## Screening crystals of space group Cm that contain sulfur by effective hole mass

Which of 9 crystals of space group Cm that contain sulfur has an effective hole mass of 0.753 mₑ, within 0.050 mₑ? To answer this, PBE calculations in Quantum ESPRESSO were run for one candidate at a time. The table below records the band gap of each candidate, taken from earlier calculations.

| candidate | band gap (eV) |
|---|---|
| MgZn3S4 | 2.26 |
| SiGe2PbS5 | 0.62 |
| Be3HgS4 | 1.79 |
| BaPbSO5 | 3.51 |
| Zn2CdSe2S | 0.94 |
| ZrHf2SiS8 | 1.15 |
| La4S5O | 2.13 |
| ZnCd4HgS6 | 0.76 |
| Na2Bi2TeS3 | 1.13 |

Among crystals of space group Cm that contain sulfur, a larger band gap had mostly gone with a larger effective hole mass in earlier results. The search used this as a guide, within crystals of space group Cm that contain sulfur only.

The first calculation, for ZnCd4HgS6, returned 0.249 mₑ.

Below target, so the search moved to a larger band gap: ZrHf2SiS8 (1.15 eV) gave 1.430 mₑ.

A straight line through the two latest results set the target near a band gap of 0.93 eV, so Zn2CdSe2S, at 0.94 eV, was calculated next. It gave 0.242 mₑ.

A straight line through the last two results put the target at a band gap of about 1.03 eV. Of the remaining candidates, Na2Bi2TeS3 came nearest (1.13 eV) and gave 0.734 mₑ.

This crystal met the target, so the search stopped here.